The aim was to find, among 11 crystals of four elements, one whose volume per atom is 14.9 Å³ to within 0.6 Å³, calculating candidates one after another with r2SCAN+rVV10 in the unnamed plane-wave code.

The mean atomic mass, already known for every candidate, is listed below.

| candidate | structure | mean atomic mass (u) |
|---|---|---|
| Ti2Nb2CN3 | P4mm | 42 |
| Zn5HgTe3Se3 | P3m1 | 96 |
| MgGeSn4O6 | Pmm2 | 56 |
| CuPdSiGe3 | R3m | 69 |
| NbMoSi3C5 | Cm | 33 |
| AlB5As2N4 | P3m1 | 24 |
| AlGaCu2O4 | P-3m1 | 36 |
| BaHfAl2O6 | P4/mmm | 47 |
| LaGaB2O6 | R3 | 33 |
| HfZnGe2O5 | P3m1 | 52 |
| Ga3InSb3As | Amm2 | 96 |

The choice is guided by earlier results for crystals of four elements, in which a higher mean atomic mass mostly came with a larger volume per atom.

For LaGaB2O6, the first candidate, the volume per atom is 11.4 Å³.

The value is below the target, and the next candidate therefore has a higher mean atomic mass. For BaHfAl2O6, with 47 u, the result is 10.3 Å³.

The result for BaHfAl2O6 moved away from the target, against the rule of thumb, so the mean atomic mass is clearly not all that counts. We continued the search nonetheless. Since the result is too low, we chose CuPdSiGe3, whose mean atomic mass is higher at 69 u, and obtained 16.8 Å³.

Joining the last two results by a straight line suggests a mean atomic mass of roughly 63 u. The closest remaining candidate is MgGeSn4O6, at 56 u, which yields 16.5 Å³.

This is too high, so we turned to a crystal with a lower mean atomic mass: HfZnGe2O5, whose mean atomic mass is 52 u, gives 14.8 Å³.

This is within the tolerance, so the crystal sought has been found after five runs.